At which share of Si replaced by Ge does the lattice parameter a of SiO2 (P6_3/mmc) reach 5.348 Å, within 0.020 Å? We answer this with SevenNet-0 calculations in SevenNet 0.13.0. The available runs cover 0, 25, 50, 75 and 100 %, and no other settings.

Our first run is at 75 %. The result is 5.543 Å.

The value lies above the target, and one run alone does not show the direction. So we also calculate at 25 % and get 5.357 Å.

With 5.357 Å at 25 %, the target of 5.348 Å is met after two runs.